Finding the pressure that gives BaSnO3 (R-3) a chosen lattice parameter a

For BaSnO3 (R-3), we look for the pressure that brings the lattice parameter a to 5.52 Å, allowing a tolerance of 0.01 Å. Each run is an HSE06 calculation in VASP. For this question, results are available only for 0, 5, 10, 15 and 20 GPa.

We begin at 0 GPa, which gives 5.68 Å.

The result is too high. Physics helps with the next choice here: pressure usually shortens the lattice parameters. Following this, we move to 10 GPa, which gives 5.58 Å.

Fitting a straight line to the last two points, we expect the target at roughly 16.0 GPa. The closest available choice, 15 GPa, yields 5.55 Å.

A straight line through the last two runs reaches the target at about 20.0 GPa. The nearest setting available is 20 GPa, which gives 5.52 Å.

This is within the tolerance, so the search ends here.